# Picking one of the crystals of the WC type by its elastic constant C12

Which of 10 crystals of the WC type has an elastic constant C12 of 76 GPa, within 4 GPa? To find out, I calculated the elastic constant C12 for one candidate at a time. I used PET-OMAD-S in UPET 0.3.1.

Earlier calculations provide the volume per atom of all candidates. These values are listed below.

| candidate | volume per atom (Å³) |
|---|---|
| CdPt | 16.79 |
| ZrN | 12.05 |
| MoC | 10.17 |
| HfS | 16.64 |
| HfSe | 18.78 |
| YTe | 28.29 |
| LiPt | 13.43 |
| CuIr | 12.96 |
| TiS | 14.31 |
| ZrS | 17.26 |

We use a trend to guide the search. For crystals of the WC type, earlier results link a larger volume per atom to a lower elastic constant C12 in most cases. The first crystal to be calculated is YTe. It gives 30 GPa. This result is too low. So the next candidate should have a smaller volume per atom. I chose HfSe, with a volume per atom of 18.78 Å³. It gives 78 GPa. The result lies within the tolerance. This crystal is the answer, found after two runs.